### The lattice parameter a of GaBPN (P3m1) as a function of pressure

Calculations with rev-vdW-DF2, done in VASP 6.6.1, are used to find the pressure at which the lattice parameter a of GaBPN (P3m1) comes to 2.5907 Å, within a tolerance of 0.0010 Å. For reference, the available settings are 0, 2, 4 and 6 GPa, and no others.

We begin at 6 GPa, which gives 2.5638 Å. It is known that pressure usually shortens the lattice parameters. With the current value too low, the next setting to try is 4 GPa, which yields 2.5719 Å. A straight line through the last two runs reaches the target at about −0.6 GPa. The nearest available setting is 0 GPa, which gives 2.5909 Å. The value is now close enough to 2.5907 Å, and the search ends after three runs.

The following table gathers these runs in the sequence in which they were performed.

| pressure (GPa) | a (Å) |
|---|---|
| 6 | 2.5638 |
| 4 | 2.5719 |
| 0 | 2.5909 |